Tuning the lattice parameter c of Zn3Sn3As4 (P-42m) by pressure

Calculations with PBE in VASP were used to determine at which pressure the lattice parameter c of Zn3Sn3As4 (P-42m) came to 6.3336 Å, within 0.0040 Å. Runs could be performed only at 0, 0.5, 1 and 2 GPa.

Starting at 0 GPa, the first result was 6.3795 Å. Because pressure usually shortens the lattice parameters, and the value obtained so far was too high, the appropriate next setting was 0.5 GPa. It gave 6.3579 Å. Drawing a straight line through the last two results placed the target near 1.06 GPa. The closest setting available was 1 GPa, and it gave 6.3359 Å. This met the target within the tolerance, which concluded the search.